There are 12 crystals that contain phosphorus to choose from. We want one with a density of 2.20 g/cm³, give or take 0.20 g/cm³. We calculate one candidate at a time with r2SCAN in VASP. The table below gives the known mean atomic mass of every candidate.

| candidate | structure | mean atomic mass (u) |
|---|---|---|
| AlGaIn4P6 | Cm | 61.8 |
| Al2In4Sb3P3 | P3m1 | 81.0 |
| K4ZnAsP | R3m | 46.8 |
| AgPO3 | Fd-3m | 37.4 |
| GaInAsP3 | P3m1 | 58.7 |
| Al8P3N5 | P3m1 | 23.7 |
| Ga4InP5 | I-4m2 | 54.9 |
| Al2In2Sb3P | R3m | 85.0 |
| Zn2PHO5 | P-1 | 27.0 |
| KCdP | P4/nmm | 60.8 |
| Na2Mg3P2S | P4/mmm | 26.6 |
| SrNi2BiP | I4mm | 89.0 |

For crystals that contain phosphorus, earlier results show that the mean atomic mass and the density mostly rise together. So a higher mean atomic mass points to a higher density. I chose candidates with this in mind. For SrNi2BiP, the first candidate, we get 7.29 g/cm³. That value is too high. We move to a lower mean atomic mass and take Na2Mg3P2S, whose mean atomic mass is 26.6 u. The result is 2.34 g/cm³. That matches the target of 2.20 g/cm³ within the tolerance. The search ends with this crystal.